The target is a transverse strain of -0.205 % ± 0.050 % for HfTi3Si2Ge2 (Pm). The strain along [100] under uniaxial stress is varied and each setting is evaluated with PET-OMAD-S in UPET. Calculations are available only at the following settings: -2, -1, +1 and +2 %.

An initial run at -2 % gives 0.493 %.
The result so far is too high. Given that a crystal that is stretched in one direction usually shrinks across it, -1 % is chosen next and yields 0.242 %.
The linear estimate is +0.8 %. The nearest setting, +1 %, is calculated next and gives -0.228 %.
This lies within the tolerance, and the search ends.